Which pressure gives H11C16N3 (P-1) a volume per atom of 8.1 Å³, within 0.1 Å³? We answer this with HSE06+D3 calculations in VASP 6.6.1. We treat the settings as a discrete list: 0, 1, 2, 3 and 4 GPa. A run at any value outside this list is not possible.

We begin at 0 GPa, which gives 9.8 Å³. The last value is too high, and pressure lowers the volume per atom. So we step to 1 GPa, where the calculation returns 9.1 Å³. The last two runs, joined by a straight line, put the target at about 2.4 GPa. We take 2 GPa as the nearest setting and find 8.7 Å³. The direction is right and the step too short, so we continue to 4 GPa and obtain 8.1 Å³. This is within the tolerance, so the search stops here.

All runs from the steps above appear below, listed in the order we made them.

| pressure (GPa) | volume per atom (Å³) |
|---|---|
| 0 | 9.8 |
| 1 | 9.1 |
| 2 | 8.7 |
| 4 | 8.1 |